### Finding a crystal with the wanted cohesive energy among crystals that contain carbon

Our target is a cohesive energy of 3.971 eV/atom, within 0.080 eV/atom, among 11 crystals that contain carbon. The cohesive energy is calculated one crystal at a time with AFQMC in the unnamed code with VASP 6.6.1. Before these calculations, the crystal structures were relaxed with a different method, HSE06.

Here are the candidates with their known mean atomic mass:

| candidate | mean atomic mass (u) |
|---|---|
| SiC (wurtzite) | 20.0 |
| AgTeCN (R3m) | 65.4 |
| MgCN2 (R-3m) | 16.1 |
| BeCN2 (I-42d) | 12.3 |
| HgCN2 (R-3m) | 60.2 |
| GeSiC2 (P-4m2) | 31.2 |
| CdCN2 (R-3m) | 38.1 |
| GeSnC2 (P-4m2) | 53.8 |
| ZnCN2 (R-3m) | 26.4 |
| MgZnC2N4 (P2/m) | 21.2 |
| Si6GeC5 (P31m) | 25.1 |

For crystals that contain carbon, earlier results suggest a simple rule: a higher mean atomic mass mostly means a lower cohesive energy. We follow it here. First up is BeCN2, with a cohesive energy of 5.665 eV/atom. Above the target, so we choose GeSnC2, whose mean atomic mass of 53.8 u is higher, and obtain 5.086 eV/atom. Since the result is above the target, we pick AgTeCN, with a higher mean atomic mass of 65.4 u. Result: 4.003 eV/atom. This is the crystal we were looking for, found after three runs.